### Crystals that contain magnesium with a given longitudinal speed of sound

The search seeks, among 9 crystals that contain magnesium, one with a longitudinal speed of sound of 6.29 km/s to within 0.10 km/s, calculating each candidate in turn with SevenNet-l3i5 in SevenNet. For each candidate, the mean nearest-neighbour distance from earlier calculations is as follows.

<table>
<tr><th>candidate</th><th>structure</th><th>mean nearest-neighbour distance (Å)</th></tr>
<tr><td>MgZnRh4O8</td><td>F-43m</td><td>2.0420</td></tr>
<tr><td>MgZnO2</td><td>Pmc2_1</td><td>1.9916</td></tr>
<tr><td>Mg2BiSb3O12</td><td>Cmm2</td><td>2.0258</td></tr>
<tr><td>MgGeO2</td><td>R-3m</td><td>2.2023</td></tr>
<tr><td>Ba2MgTeO6</td><td>Fm-3m</td><td>2.1736</td></tr>
<tr><td>MgSnPb4S6</td><td>P2/m</td><td>2.8362</td></tr>
<tr><td>MgBiSbO6</td><td>P4_2nm</td><td>2.0411</td></tr>
<tr><td>MgTaInC</td><td>P-6m2</td><td>2.4280</td></tr>
<tr><td>Mg3GaInO6</td><td>R3m</td><td>1.9939</td></tr>
</table>

Earlier results for crystals that contain magnesium show that those with a larger mean nearest-neighbour distance mostly have a lower longitudinal speed of sound, which guides the choice of candidates.

The first candidate, Mg3GaInO6, gives a longitudinal speed of sound of 6.69 km/s.

Too high, so the search turns to a larger mean nearest-neighbour distance, choosing MgZnRh4O8 (2.0420 Å), which gives 5.72 km/s.

Too low, so the search turns to a smaller mean nearest-neighbour distance, choosing Mg2BiSb3O12 (2.0258 Å), which gives 6.30 km/s.

This crystal meets the criterion, and the search concludes after three runs.